Which biaxial strain in the (001) plane gives Sr2CaF6 (Immm) a band gap of 6.86 eV, within 0.01 eV, is the question here, and calculations with PBEsol in the unnamed code settle it. Runs are available at 0, +1.2, +2.4 and +3.6 % and at no other settings.

The search starts at +3.6 %, where the result is 6.66 eV. The initial run, at the extreme setting, undershoots. Since nothing lies further out, the search continues inward with +2.4 %, which returns 6.76 eV.

From the last two runs, a linear estimate gives about +1.2 %. The nearest setting we can use is +1.2 %, which yields 6.86 eV. With 6.86 eV at +1.2 %, the search reaches its target of 6.86 eV after three runs.